## Films with (11-20) faces that contain sulfur: screening for a target electron affinity

We calculate the electron affinity of 11 films with (11-20) faces that contain sulfur one by one with PBEsol in VASP 6.6.1 until one reaches 4.21 eV within 0.04 eV.

The table shows the band gap of every candidate, taken from earlier calculations.

| candidate | crystal structure | film | band gap (eV) |
|---|---|---|---|
| GaCuSeS(11-20) | P3m1 | 7.7 Å | 0.71 |
| LiAlS2(11-20) | P3m1 | 7.5 Å | 2.69 |
| NaLuS2(11-20) | R-3m | 7.7 Å | 2.50 |
| Zn3Hg2SeS4(11-20) | – | 8 Å, Se at the surface | 1.48 |
| Mg2Cd2HgS5(11-20) | R3m | 4.1 Å | 2.23 |
| CdHg4S5(11-20) | R3m | 4.1 Å | 1.36 |
| NaGdSeS(11-20) | R3m | 4.1 Å | 1.88 |
| Zn2CdSeS2(11-20) | P3m1 | 7.9 Å | 1.90 |
| CdHgTeS(11-20) | – | 9 Å, S at the surface | 0.56 |
| Cd3Se2S(11-20) | P-3m1 | 3.9 Å | 0.91 |
| Zn2TeS(11-20) | R3m | 6.1 Å | 1.72 |

The search relies on earlier results for films with (11-20) faces that contain sulfur, in which a larger band gap mostly comes with a smaller electron affinity.

We start with GaCuSeS(11-20), which gives 4.45 eV. Too high. We therefore turn to Cd3Se2S(11-20), whose band gap is larger at 0.91 eV, and obtain 4.33 eV. The linear estimate through the last two points is a band gap of 1.11 eV. The nearest candidate still open is CdHg4S5(11-20), with 1.36 eV. The result is 4.21 eV. The result identifies this crystal as the one sought, which completes the search.